The aim is to find the biaxial strain in the (001) plane that brings the band gap of Zn2GaPN4 (I-4) to 2.75 eV within 0.01 eV. We calculate this with r2SCAN in the unnamed code. We compute this quantity only at 0, +1, +2 and +3 %.

At 0 %, the calculation yields 2.87 eV.
Because the first run sits at an extreme setting and its value exceeds the target, every remaining candidate lies on one side. The next run uses +2 % and yields 2.73 eV.
The target lies between the results at 0 % and +2 %, so we run at +1 % next, which gives 2.80 eV.
The search ends without a match. Setting +2 % gives the closest result, 2.73 eV, while the target of 2.75 eV falls between the values for +1 % and +2 %. Interpolating linearly, we estimate that the target corresponds to about +1.7 %.